**Finding the pressure that gave Ge (P6_3/mmc) a set lattice parameter a**

Aim of this series: the pressure giving Ge (P6_3/mmc) a lattice parameter a of 3.91 Å within 0.01 Å, found from runs with Tersoff in LAMMPS. We could run the calculations at 0, 1.5, 3 and 6 GPa, and at no other settings.

First run at 3 GPa: 3.95 Å. Since the value was too high and pressure usually shortens the lattice parameters, the setting was moved to 6 GPa. That run gave 3.91 Å. The result lay within the tolerance, so the search stopped there.